We searched 9 sheets that contain molybdenum for one with an energy above the bulk of 0.473 J/m², within 0.004 J/m², computing the energy above the bulk of each candidate in turn with SevenNet-0+D3(BJ) in SevenNet 0.13.0. Earlier calculations give the mean nearest-neighbour distance of each candidate, listed below.

\begin{tabular}{lrr}
\hline
candidate & form & mean nearest-neighbour distance (Å) \\
\hline
MoS2 & 2 layers & 2.403 \\
W2MoSe3S3 & single layer & 2.445 \\
WMoSeS3 & 2 layers & 2.423 \\
WMoTe4 & 2 layers & 2.719 \\
MoTeS & 3 layers & 2.512 \\
W2Mo2Se3S5 & single layer & 2.435 \\
MoTeSe & 3 layers & 2.604 \\
ZrMo2O8 & 2 layers & 1.809 \\
WMoS4 & 3 layers & 2.406 \\
\hline
\end{tabular}

Among sheets that contain molybdenum, a larger mean nearest-neighbour distance has mostly gone with a higher energy above the bulk in earlier results, and this guides which candidate to try. For WMoTe4, the first candidate, the energy above the bulk is 0.607 J/m². This is too high, so we turned to a crystal with a smaller mean nearest-neighbour distance: ZrMo2O8, whose mean nearest-neighbour distance is 1.809 Å, gives 0.472 J/m². The result falls within the tolerance, so this is the crystal the search was looking for.